For In5AsP2N2 (I-4m2), I searched for the biaxial strain in the (001) plane that gives a mean nearest-neighbour distance of 2.3494 Å within 0.0010 Å, using PBEsol in VASP. Only -2, -1, 0, +1 and +2 % can be run, and nothing in between.

I began at 0 % and got 2.3568 Å. The value so far is too high. Since stretching a crystal usually moves its atoms apart, the next setting to try is -1 %, which gives 2.3500 Å. That is within the tolerance of the target, so the search stops here after two runs.